Finding a crystal with a given maximum gap near the Fermi level among arsenic-doped crystals that contain tellurium

We look for a crystal among 10 arsenic-doped crystals that contain tellurium whose maximum gap near the Fermi level is 0.645 eV, to within 0.030 eV. Candidates are calculated one by one with PBE in VASP. The distance to the site's neighbours of each candidate is known from earlier calculations and is listed below.

| candidate | crystal structure | defect | mean distance to neighbours (Å) |
|---|---|---|---|
| Pb2TeSe | R-3m | As-doped, cell of 28 atoms | 3.03 |
| CdTe | wurtzite | As-doped, cell of 36 atoms | 2.63 |
| Al4Te2SeS | Pm | As-doped, cell of 32 atoms | 2.46 |
| Bi3SbTe6 | – | As-doped, sheet, cell of 20 atoms | 3.12 |
| BiSbTe3 | – | As-doped, sheet, cell of 20 atoms | 2.81 |
| MgZnTe2 | P-4m2 | As-doped, cell of 32 atoms | 2.52 |
| GeTe | R3m | As-doped, +1.6% biaxial strain in the (0001) plane, cell of 32 atoms | 2.87 |
| Pb6Te5Se | C2/m | As-doped, cell of 24 atoms | 3.05 |
| Ba3Zn3P2TeO14 | P321 | As-doped, cell of 46 atoms | 1.72 |
| Li3SbTe4 | P-43m | As-doped, cell of 32 atoms | 2.75 |

The choice is guided by what earlier results show for arsenic-doped crystals that contain tellurium: where the distance to the site's neighbours is larger, the maximum gap near the Fermi level is mostly smaller.

We start with As-doped MgZnTe2. Its maximum gap near the Fermi level is 1.392 eV. The value is too high, which points to a larger distance to the site's neighbours. The next choice, As-doped Pb2TeSe at 3.03 Å, yields 0.523 eV. The value lies below the target. The next candidate, As-doped GeTe, has a smaller distance to the site's neighbours of 2.87 Å and yields 0.654 eV. The target of 0.645 eV is met by As-doped GeTe, at 0.654 eV, after three runs.